The aim is to find the biaxial strain in the (001) plane giving SrNbCrPbO6 (F-43m) a mean nearest-neighbour distance of 2.1343 Å, accurate to 0.0020 Å. Each run is a PET-OMat-S calculation in UPET. The set of possible runs is fixed: -2.25, -1.5, -0.75 and 0 %.

The first run, at 0 %, gives 2.1723 Å. As stretching a crystal usually moves its atoms apart, and the result so far is too high, -0.75 % is tried next. It yields 2.1599 Å.

From a straight line through the last two runs, the target should lie near -2.30 %. A run at -2.25 %, the nearest setting on offer, gives 2.1357 Å. The result lies within the tolerance, which ends the search after three runs.